We sought the crystal among 10 crystals of space group P3m1 whose minimum optical phonon frequency is 20.0 cm⁻¹, within 4.0 cm⁻¹. The minimum optical phonon frequency was calculated for one candidate at a time with PBEsol in SIESTA.

Earlier calculations provide the volume per atom for every candidate. These values are given in the following table.

```
candidate  volume per atom (Å³)
In3SbAsP                  29.64
LiYTeSe                   25.14
GaInAsP                   24.51
CdHg3TeS3                 27.64
Cd3HgTe4                  34.54
MgSnN2                    14.41
InAuSb2                   31.43
GaInP2                    23.14
BaSiBH                    15.50
Mn2TeSe                   27.71
```

The search is guided by a trend seen in earlier results for crystals of space group P3m1. In these, a larger volume per atom is mostly accompanied by a lower minimum optical phonon frequency. For the first candidate, LiYTeSe, the minimum optical phonon frequency came out as 100.7 cm⁻¹. To lower the result, the next candidate needed a larger volume per atom. Cd3HgTe4, with 34.54 Å³, gave 21.4 cm⁻¹. It is therefore the crystal that was looked for. The search required two runs.